The aim is to establish, by r2SCAN calculations in the unnamed code, the share of Ge replaced by Si at which the volume per atom of Ge (P4_32_12) equals 18.4 Å³ to within 0.1 Å³. The settings that can be calculated are 0, 33.3, 50, 75 and 100 %. Values in between cannot be run.

Starting at 33.3 %, the value obtained is 20.0 Å³.

The value is above the target. With only one point the direction is unknown, so we tried 0 %, which gives 20.9 Å³.

A straight line through the last two runs suggests 93 %. The nearest setting that can be used is 100 %, giving 18.4 Å³.

That is close enough to the target, and the search stops at this point.